**Searching among films that contain tellurium for a prescribed electron affinity**

This search targets an electron affinity of 3.75 eV, within 0.03 eV, among 10 films that contain tellurium. Each candidate is calculated separately with HISS in the unnamed plane-wave code. Prior relaxation of the structures used HSE06.

Earlier calculations give the band gap of each candidate:

| candidate | crystal structure | film | band gap (eV) |
|---|---|---|---|
| Ga2GeTe(110) | I-42d | 12.6 Å | 1.319 |
| Ga2In2Te5S(010) | Cm | 8.3 Å | 2.345 |
| MgHgTe2(110) | I-42d | 9.1 Å | 2.503 |
| Sn2Te5(100) | C2/m | 17.5 Å | 1.398 |
| Sc2TeS2(010) | Immm | 10.1 Å | 2.513 |
| Pb5Te3Se2(11-20) | R-3m | 8.9 Å | 1.609 |
| Mg2CdHgTe4(11-20) | P3m1 | 6.9 Å | 2.824 |
| TeO2(100) | P2_12_12_1 | 10.7 Å | 4.506 |
| ZnTe(11-20) | P6_422 | 11.4 Å | 1.425 |
| Ag2GeTeS2(100) | Imm2 | 8.3 Å | 2.270 |

Among films that contain tellurium, previous calculations indicate that those with a larger band gap tend to have a smaller electron affinity. The search uses this trend.

Starting with TeO2(100), we obtain an electron affinity of 3.36 eV. Since the value lies below the target, we choose Sc2TeS2(010), a crystal with a smaller band gap (2.513 eV). It returns 3.75 eV. This is the crystal sought, and the search ends after two runs.